The question was which of 10 crystals of space group Amm2 has an effective hole mass of 0.448 mₑ, within 0.060 mₑ. We calculated the effective hole mass for one candidate at a time with PBEsol in VASP. Values of band gap for all candidates were available from earlier calculations:

\begin{tabular}{lr}
\hline
candidate & band gap (eV) \\
\hline
Si7Ge & 0.377 \\
TiGeO3 & 1.816 \\
SnPbBiSbCl2O4 & 1.761 \\
GePN3 & 0.680 \\
BaSiO3 & 3.025 \\
NbGaPb2O6 & 2.035 \\
MgHfTiO5 & 3.072 \\
Zr2HfSnO8 & 2.867 \\
NaLiB2H8 & 6.352 \\
NbInPb2O6 & 2.811 \\
\hline
\end{tabular}

Earlier results for crystals of space group Amm2 showed that those with a larger band gap mostly have a larger effective hole mass. This guided the choice of candidates. The search began with BaSiO3. Its effective hole mass was 1.701 mₑ. The value was above the target. We moved to a smaller band gap and took GePN3 (0.680 eV), which gave 0.841 mₑ. Since the result was too high, we chose Si7Ge, with a smaller band gap (0.377 eV). Its result was 0.203 mₑ. No crystal was found. The rule used for the search, together with the results up to that point, placed the required band gap between 0.377 eV and 0.680 eV. None of the remaining candidates had a value there. Of the crystals computed, Si7Ge came closest, with 0.203 mₑ.